## Selection from crystals of four elements by effective hole mass

Among 11 crystals of four elements, one with an effective hole mass of 1.23 mₑ, within 0.05 mₑ, was to be found. Candidates were calculated one at a time with LDA in CP2K 2026.2. Structural relaxation had been carried out beforehand with HSE06. The band gap of each candidate is known from earlier calculations and is listed below.

| candidate | structure | band gap (eV) |
|---|---|---|
| La2GaAg3O6 | C2/m | 1.889 |
| CdHgC2N4 | P-3m1 | 0.924 |
| La2ScInO6 | R-3 | 4.378 |
| La2ScGaO6 | C2/m | 3.941 |
| MgSiSbAs | P-4 | 1.052 |
| YBiSeO2 | Cmcm | 1.278 |
| Zn2GaNO2 | Cmc2_1 | 1.075 |
| MgZn3C4N8 | R-3m | 1.954 |
| Cd2SiSnP4 | I-4 | 1.024 |
| SiGe4Sn3C8 | Fmm2 | 1.518 |
| Al5Ga3As4P4 | Cm | 0.424 |

Among crystals of four elements, earlier results indicate that the effective hole mass is mostly larger where the band gap is larger. This served as a guide in the search.

The first candidate taken was SiGe4Sn3C8, and its effective hole mass came out as 0.40 mₑ.

Too low, so the search moved to a larger band gap, choosing La2ScGaO6 at 3.941 eV. It gave 1.23 mₑ.

This crystal is therefore the one that was looked for, and the search was ended there.